Calculations with PBE in VASP were used to find the biaxial strain in its plane at which the mean nearest-neighbour distance of W2Se3S (single layer) came to 2.521 Å, to within 0.001 Å. Runs were available for -0.5, 0, +0.5 and +1 %, and only for these.

At +0.5 %, the starting point, the result was 2.528 Å. The result up to this point was too high, and stretching a crystal usually moves its atoms apart. The search accordingly moved to -0.5 %, where the value was 2.521 Å. The result lay within the tolerance of the target, so no further runs were made.